Which of 14 films with (11-20) faces has a surface energy of 1.3 J/m², within 0.1 J/m²? The surface energy is calculated with MACE-MPA-0 in MACE 0.3.16, one candidate at a time. The mean nearest-neighbour distance of each candidate is known from earlier calculations and is listed below.

```
candidate          crystal structure    film  mean nearest-neighbour distance (Å)
Co2NiPd(11-20)                  R-3m   3.8 Å                                 2.39
Al5NiCuPt2(11-20)               P3m1   8.1 Å                                 2.46
MgCdSe2(11-20)                  R-3m   7.9 Å                                 2.64
Y2O3(11-20)                    P-3m1   9.2 Å                                 2.22
ZnAlAsSe(11-20)                  R3m   8.0 Å                                 2.43
La2SeO2(11-20)                 P-3m1   4.0 Å                                 2.38
In2TlP3(11-20)                  P3m1   6.3 Å                                 2.55
GeSnTeSe(11-20)                  R3m  10.5 Å                                 2.72
GaInCu2O4(11-20)               P-3m1   6.3 Å                                 1.89
K4ZnP2(11-20)                   R-3m  14.2 Å                                 2.78
Al2NiAg(11-20)                   R3m   7.1 Å                                 2.52
GaInP2(11-20)                   P3m1   8.1 Å                                 2.40
Ti2CN(11-20)                    R-3m   6.1 Å                                 2.02
HfMoC(11-20)                    P3m1   7.8 Å                                 2.11
```

The choice of candidates follows a trend seen in earlier results for films with (11-20) faces, where a larger mean nearest-neighbour distance mostly goes with a lower surface energy.

The first candidate is La2SeO2(11-20), with a calculated surface energy of 0.8 J/m².

This is below the target, so the next candidate has a smaller mean nearest-neighbour distance: Y2O3(11-20), with a mean nearest-neighbour distance of 2.22 Å. It gives 1.4 J/m².

The result agrees with the target of 1.3 J/m² within the tolerance. The search ends with this crystal.